The aim is to find, among 12 crystals with the Heusler structure, one with a minimum optical phonon frequency of 167.6 cm⁻¹, within a tolerance of 6.0 cm⁻¹. The calculations use r2SCAN in the unnamed plane-wave code and are done one candidate at a time. Earlier calculations give the volume per atom for every candidate, as shown in the following table.

\begin{tabular}{lr}
\hline
candidate & volume per atom (Å³) \\
\hline
MnAlRu2 & 13.143 \\
TaNb2W & 17.348 \\
TiZnIr2 & 14.052 \\
TiAl2Co & 13.675 \\
MnPd2Ge & 14.798 \\
NaSrIn2 & 29.764 \\
TiNbMo2 & 16.175 \\
Ni2AuSn & 14.420 \\
AlFeCo2 & 11.324 \\
Li2TiAl & 14.693 \\
TaAl2Ni & 14.385 \\
AlNi2Mo & 12.585 \\
\hline
\end{tabular}

The choice is guided by what earlier results show for crystals with the Heusler structure: where the volume per atom is larger, the minimum optical phonon frequency is mostly lower.

Starting with NaSrIn2, we obtain 53.7 cm⁻¹. Since the value falls short of the target, TaNb2W was taken next because of its smaller volume per atom of 17.348 Å³. The result is 142.3 cm⁻¹. From a linear estimate based on the last two results, the target should lie at a volume per atom of roughly 13.803 Å³. We take TiAl2Co, whose volume per atom of 13.675 Å³ is nearest, and get 163.6 cm⁻¹. This is the crystal we were looking for, and the search ends here.